We want to find the biaxial strain in the (0001) plane at which SnPb2SeS2 (P3m1) has a density of 6.866 g/cm³, give or take 0.004 g/cm³. The runs use PET-MAD-S 1.6 in UPET. The set of settings that can be run is fixed to -0.5, 0, +0.5 and +1 %.

Running at 0 % first, we obtain 6.924 g/cm³. The current result is too high. It is known that stretching a crystal usually lowers its density, so the search continues with +0.5 %. This gives 6.895 g/cm³.

The last two results, joined by a straight line, point to about +1.00 %. Running at the nearest available setting, +1 %, gives 6.866 g/cm³. This is within the tolerance of the target, so the search stops here.